For ZrHfO4 (Pmmn), which strain along [100] under uniaxial stress gives a uniaxial stress of 1.0 GPa, within 0.2 GPa? We answer this with calculations in VASP 6.6.1, using PBE. Only the settings -1, -0.5, +0.5 and +1 % are available for calculation.

A first calculation at −0.5 % yields −1.1 GPa. The current value is too low. It is known that more stretching needs more tensile stress, so the appropriate next step is +0.5 %, for which the value is 1.0 GPa. Since this is close enough to 1.0 GPa, the search ends at this point.